We want the strain along [001] under uniaxial stress at which TaNi3 (Pmmn) has a density of 12.589 g/cm³. A tolerance of 0.008 g/cm³ is allowed. The runs use EAM in LAMMPS. Only -3.6, -2.4, -1.2 and 0 % can be used as settings.

At 0 %, the first run gives 12.423 g/cm³. The value so far is too low. Since stretching a crystal usually lowers its density, the next setting is -2.4 %. It gives 12.537 g/cm³. From the last two runs, a linear estimate gives about -3.5 %. The closest setting we can use is -3.6 %. This gives 12.590 g/cm³. The tolerance is met, and no further run is needed.